Screening crystals of space group Pmc2_1 by minimum direct gap

Of 11 crystals of space group Pmc2_1, we looked for one with a minimum direct gap of 4.87 eV to within 0.20 eV, calculating the minimum direct gap with PBE in GPAW 26.7.0 for one candidate at a time.

Below is the mean atomic mass of each candidate, which was known before the search.

```
candidate  mean atomic mass (u)
NaGe3P3                    47.7
SiGe                       50.4
BiSbTe3                   142.7
LiTeH                      45.2
PbSnS2                     97.5
HfSiO4                     45.1
ZnCdSnO4                   51.5
ZrSiO4                     30.6
Cu2IF                      68.2
TaNbCu2S6                  59.3
MgZnGe2O6                  33.1
```

We relied on a trend seen earlier for crystals of space group Pmc2_1, where those with a higher mean atomic mass mostly had a smaller minimum direct gap.

The first candidate was LiTeH, with a minimum direct gap of 2.21 eV. Too low: the next choice was ZrSiO4, whose mean atomic mass was lower at 30.6 u. The result was 4.77 eV. It met the target of 4.87 eV, so no further crystals were examined.